## Determination of the pressure at which Bi2TeO6 (Cmce) attains a specified mean nearest-neighbour distance

The aim is to find the pressure at which Bi2TeO6 (Cmce) has a mean nearest-neighbour distance of 2.062 Å, to within 0.001 Å. Calculations were performed with PBEsol using VASP. The search is restricted to the computed settings, namely 0, 3, 6 and 9 GPa.

A first calculation at 0 GPa gives 2.073 Å.

As pressure usually brings the atoms closer together, and the value obtained so far was too high, the search continued with 3 GPa. The result was 2.068 Å.

From the last two points, a linear estimate puts the target at roughly 6.6 GPa. The nearest setting is 6 GPa, where the result is 2.062 Å.

With this result the target of 2.062 Å is met within the tolerance, and the search ends.